The aim is to identify, among 13 crystals of space group P6_3 that contain oxygen, a crystal whose band gap is 4.235 eV within 0.100 eV. Candidates are calculated sequentially with PBEsol, using VASP 6.6.1. For each candidate, the mean atomic mass is known in advance. The values are as follows.

```
candidate  mean atomic mass (u)
SiGeO4                       27
GeSnO4                       43
KAlSiO4                      23
CuIO3                        48
InI3O9                       49
InIO3                        58
KGaSiO4                      29
NaAlSiO4                     20
KGaSnO4                      42
KIO3                         43
TiGeO4                       31
LuH3O3                       32
ScI3O9                       44
```

For crystals of space group P6_3 that contain oxygen, earlier results indicate that the band gap is mostly smaller where the mean atomic mass is higher. This trend is used to select the next candidate.

The first candidate is GeSnO4, with a calculated band gap of 2.453 eV. As the result lies below the target, KGaSiO4 is chosen next for its lower mean atomic mass of 29 u. It yields 3.963 eV. A linear estimate from the last two results puts the target near a mean atomic mass of 26 u. The nearest remaining candidate is SiGeO4 (27 u), which yields 4.324 eV. This lies within the tolerance, which identifies this crystal as the one sought.